Target: a minimum optical phonon frequency of 23.9 cm⁻¹, within 2.0 cm⁻¹, among 11 crystals of space group P3m1 that contain antimony. Candidates are computed in turn with LDA in SIESTA.

Below, the mean atomic mass of each candidate, known in advance.

\begin{tabular}{lr}
\hline
candidate & mean atomic mass (u) \\
\hline
Ca2SbI & 82.2 \\
ScGaSb2 & 89.5 \\
GaSbAs2 & 85.3 \\
GaBSbP & 58.3 \\
GaInSbAs & 95.3 \\
InAlSb2 & 96.3 \\
GaGe2SbTe5 & 108.3 \\
GaInSbP & 84.3 \\
AlBSbP & 47.6 \\
Al2GaSb2As & 73.7 \\
InBSbP & 69.6 \\
\hline
\end{tabular}

Earlier results for crystals of space group P3m1 that contain antimony show that a higher mean atomic mass mostly goes with a lower minimum optical phonon frequency, which guides the choice.

1. First candidate: Al2GaSb2As, with a minimum optical phonon frequency of 43.7 cm⁻¹.
2. The result is too high. Next comes ScGaSb2, whose mean atomic mass is higher (89.5 u). It gives 23.4 cm⁻¹.

This is the crystal that was wanted, and the search ends.